We look for the biaxial strain in the (110) plane that brings the density of ZnSe (zinc blende) to 5.087 g/cm³, allowing a tolerance of 0.010 g/cm³. The calculations use PBE in CP2K 2026.2. Since calculations could be done at -2.25, -1.5, -0.75 and 0 % only, the question must be answered among these values.

The first run, at 0 %, gives 5.057 g/cm³. -1.5 % is the next choice: the value is too low, and stretching a crystal usually lowers its density. It yields 5.157 g/cm³. From a straight line through the two latest points, the target should lie at roughly -0.45 %. A run at -0.75 %, the nearest setting to this, yields 5.107 g/cm³. Here the search finds no suitable setting. 5.087 g/cm³ falls between the results of -0.75 % and 0 %, two neighbouring settings, and both lie outside the tolerance. The closest result is that of -0.75 %, namely 5.107 g/cm³, and a linear interpolation suggests -0.45 %.